The task is to find a crystal with a volume per atom of 12.74 Å³, within 0.70 Å³. There are 13 crystals of three elements to choose from. We calculate them one by one with PBEsol in VASP.

We start from the mean atomic mass, which is known for all candidates:

| candidate | mean atomic mass (u) |
|---|---|
| AgBiF4 (Pmn2_1) | 65 |
| Mg4TeSe3 (P-43m) | 58 |
| AuBS2 (P3m1) | 68 |
| HfCoB (P-62m) | 83 |
| Ti3Ni3O8 (R-3m) | 32 |
| Mg2AuAs (Heusler) | 80 |
| Zr3Ga2Cu4 (P-62m) | 74 |
| Ba3AgN (P6_3/mmc) | 107 |
| Hg2GeSe4 (I-4) | 113 |
| AlBiN2 (P4/mmm) | 66 |
| In2NiPd (P3m1) | 99 |
| ZrTa2Ga9 (C2/m) | 90 |
| Ga2InN3 (C222_1) | 49 |

Among crystals of three elements, a higher mean atomic mass mostly goes with a larger volume per atom. Earlier results show this. It guides our choice. The first candidate is AgBiF4. Its volume per atom comes out as 14.17 Å³. The result is too high. A crystal with a lower mean atomic mass should help. We choose Mg4TeSe3, at 58 u, and get 27.84 Å³. This goes against our guide. The result for Mg4TeSe3 is further from the target. Clearly the mean atomic mass does not decide everything. The search goes on. Because the last value is too high, Ti3Ni3O8 is chosen next for its lower mean atomic mass of 32 u, yielding 10.27 Å³. The value is below the target. Next comes Ga2InN3, whose mean atomic mass is higher at 49 u. The result is 12.62 Å³. It is within the tolerance, so the search ends with this crystal.